### Selecting among crystals that contain nitrogen by elastic constant C44

Calculations with PET-OMAD-S in UPET 0.3.1 determine the elastic constant C44 of 12 crystals that contain nitrogen, one at a time, until one comes to 158.83 GPa, within 5.00 GPa.

The table lists the formation energy of each candidate from earlier calculations.

```
candidate   structure  formation energy (eV/atom)
ScGa3In2N6       P3m1                       -0.54
ZrHf2N2          R-3m                       -1.64
Zr2VN3          P-3m1                       -1.64
YZrN2            R-3m                       -1.96
Ga5As2P2N         R3m                       -0.23
Al4As2PN          R3m                       -0.44
Zr3Si3N8         P31c                       -1.25
Al2Ga3InN6         R3                       -0.79
YSc2BN4        I4/mmm                       -1.10
TiTaN            P31m                       -1.33
TiTaN2          P-6m2                       -1.54
Nb4CN2         I4/mmm                       -1.02
```

The choice among crystals that contain nitrogen is guided by earlier results. Within crystals that contain nitrogen, a higher formation energy mostly comes with a lower elastic constant C44.

For TiTaN2, the first candidate, the elastic constant C44 comes out as 140.57 GPa.

This is too low, so a crystal with a lower formation energy is next: ZrHf2N2, at -1.64 eV/atom. It gives 100.64 GPa.

Contrary to the rule, ZrHf2N2 leads away from the target. The formation energy alone does not decide the outcome, and the search continues. With the value too low, the next candidate is YZrN2, with a lower formation energy (-1.96 eV/atom). It yields 159.61 GPa.

The search ends with this crystal, which meets the target of 158.83 GPa after three runs.